Aim: among 15 crystals that contain antimony, find one with a mean nearest-neighbour distance of 3.206 Å (tolerance 0.040 Å). Each candidate is calculated in turn with PBEsol, using VASP.

Before starting, the mean atomic mass of each crystal is available, as follows.

```json
[
  {"candidate": "V2SbAsO8", "structure": "P1", "mean atomic mass (u)": 35.5},
  {"candidate": "Al2InSb2As", "structure": "Cm", "mean atomic mass (u)": 81.2},
  {"candidate": "FeSbS", "structure": "P2_1/c", "mean atomic mass (u)": 69.9},
  {"candidate": "Al2GaSbN4", "structure": "Pm", "mean atomic mass (u)": 37.7},
  {"candidate": "CsHgSb", "structure": "P6_3/mmc", "mean atomic mass (u)": 151.8},
  {"candidate": "In6Sb4AsP", "structure": "P3m1", "mean atomic mass (u)": 106.8},
  {"candidate": "Sb6C5O5", "structure": "Cm", "mean atomic mass (u)": 54.4},
  {"candidate": "AlGa7Sb2As6", "structure": "R3", "mean atomic mass (u)": 75.5},
  {"candidate": "Sb4SeS", "structure": "Pc", "mean atomic mass (u)": 99.7},
  {"candidate": "Pt2SbN3", "structure": "P2_1", "mean atomic mass (u)": 92.3},
  {"candidate": "Al8Sb4As3P", "structure": "I-4m2", "mean atomic mass (u)": 59.9},
  {"candidate": "Ca2BiSbO6", "structure": "C2/m", "mean atomic mass (u)": 50.7},
  {"candidate": "Al2In3Sb4P", "structure": "R3m", "mean atomic mass (u)": 91.6},
  {"candidate": "Li4GaIn2Sb", "structure": "R-3m", "mean atomic mass (u)": 56.1},
  {"candidate": "AlBSbP", "structure": "I2_12_12_1", "mean atomic mass (u)": 47.6}
]
```

Past results for crystals that contain antimony: where the mean atomic mass is higher, the mean nearest-neighbour distance is mostly larger too. Choosing candidates on that basis.

Started with V2SbAsO8. Its mean nearest-neighbour distance comes out at 1.790 Å.

Result below target. Next candidate CsHgSb, whose mean atomic mass of 151.8 u is higher. It gives 3.209 Å.

Match found: this is the crystal that was looked for. Search closed.